Screening of crystals of space group R-3m for Young's modulus

Among 12 crystals of space group R-3m, a crystal with a Young's modulus of 84.2 GPa within 7.0 GPa is sought. The Young's modulus is obtained for one candidate after another from MACE-MPA-0 calculations in MACE.

Earlier calculations provide the volume per atom for each candidate. These values are given in the following table.

| candidate | volume per atom (Å³) |
|---|---|
| Ti2Co3Ir3 | 13.35 |
| ZnCoTe2 | 21.18 |
| Ni3IrSi8 | 14.01 |
| Zn2Al3InO8 | 10.65 |
| ScIn3Fe2S8 | 21.49 |
| LaCdPO | 20.39 |
| Li6ZnCd | 17.72 |
| Y4GaAgHg2 | 24.77 |
| BaAu4As2 | 22.70 |
| FeNi4Au2 | 13.49 |
| Lu2BiP | 24.92 |
| Sn3PbS4 | 25.64 |

Earlier results for crystals of space group R-3m show that those with a larger volume per atom mostly have a lower Young's modulus. This guides the choice of the next candidate.

The initial candidate is FeNi4Au2, which gives 151.7 GPa.

Since the result exceeds the target, the next candidate should have a larger volume per atom. This is Li6ZnCd (17.72 Å³), which gives 24.3 GPa.

The linear estimate based on the last two results corresponds to a volume per atom of approximately 15.73 Å³. The next candidate is therefore Ni3IrSi8, with 14.01 Å³, which gives 116.6 GPa.

After three runs, no untried candidate lies within the expected range of volume per atom, which runs from 14.01 Å³ to 17.72 Å³. The nearest value recorded was 116.6 GPa, for Ni3IrSi8. The search therefore ends here without a result.